The target is a volume per atom of 14.57 Å³ for PdRuSi2 (P2_1/m), to within 0.03 Å³. Runs with MACE-MPA-0 in MACE 0.3.16 at different values of the biaxial strain in the (001) plane are used to locate it. The available settings for this search are -1, 0, +1 and +2 %, so the answer has to be taken from these alone.

We begin at 0 %, which yields 14.20 Å³. Because stretching a crystal usually gives it more volume, a result that is too low tells us which side of the range to try next. We therefore choose +2 % and obtain 14.56 Å³. The result is close enough to the target of 14.57 Å³, and the search stops after two runs.